## Finding a wanted Debye temperature among crystals of three elements

I sought, among 10 crystals of three elements, a crystal with a Debye temperature of 454 K within 2 K. The Debye temperature was computed with MEAM in LAMMPS, one candidate at a time.

The following table shows the mean atomic mass for each candidate, known in advance.

| candidate | structure | mean atomic mass (u) |
|---|---|---|
| FeCo2Ni2 | C2/m | 58 |
| Mn2Fe3Co3 | R-3m | 57 |
| MnFe2Ni9 | Cmmm | 58 |
| Mn2Co3Ni3 | P-4m2 | 58 |
| MnFeCo2 | Imm2 | 57 |
| FeCoNi2 | Pmm2 | 58 |
| MnFe2Ni5 | C222 | 58 |
| MnFe2Co2 | Fmm2 | 57 |
| FeCoNi6 | Pmm2 | 58 |
| Fe3CoNi8 | C2/m | 58 |

Earlier results for crystals of three elements show that those with a higher mean atomic mass mostly have a higher Debye temperature. I use this to guide the choice of the next candidate.

For MnFeCo2, the first candidate, I obtain 375 K.

Too low. The next choice is therefore FeCo2Ni2, with a higher mean atomic mass of 58 u. Its result is 454 K.

I stop here, since this crystal meets the target of 454 K.